Calculations with PBEsol, performed in VASP, are used to locate the biaxial strain in the (010) plane at which Ti4AlSi3 (Pm) has a density of 4.227 g/cm³, within 0.006 g/cm³. Calculations are available only at the following settings: -2.4, -1.6, -0.8 and 0 %.

The first run, at 0 %, gives 4.186 g/cm³. It is well established that stretching a crystal usually lowers its density. As the current result was too low, the setting -1.6 % was the sensible next choice, and it returned 4.270 g/cm³. A linear estimate from the two most recent results points to roughly -0.78 %. The closest setting that can be used is -0.8 %, and it yields 4.228 g/cm³. The value is acceptably close to 4.227 g/cm³, and no further runs are required.